Among 8 crystals that contain caesium, we looked for one with an effective hole mass of 0.660 mₑ, allowing 0.100 mₑ, and evaluated the candidates one by one with PBE+D3(BJ) in SIESTA 5.4.2. The band gap of every candidate is available from earlier calculations and is collected here.

```
candidate,structure,band gap (eV)
CsAgO,I4/mmm,1.455
Cs3BrCl2,P-6m2,4.565
Cs2AgBiI4Br2,I4/mmm,0.919
Cs2CdClF3,Immm,3.701
CsSb2Se4,P-1,0.816
CsSnI2Cl,Pmmm,1.753
CsRbAs2O4,Pmc2_1,3.589
Cs2CdCl2F2,I4/mmm,3.610
```

The choice is guided by earlier results for crystals that contain caesium, in which a larger band gap mostly came with a larger effective hole mass.

1. A first calculation for CsRbAs2O4 yields an effective hole mass of 3.008 mₑ.
2. The value is above the target, and the next candidate therefore has a smaller band gap. For CsSb2Se4, with 0.816 eV, the result is 0.608 mₑ.

That is close enough to the target, 0.660 mₑ, and the search ends with this crystal after two runs.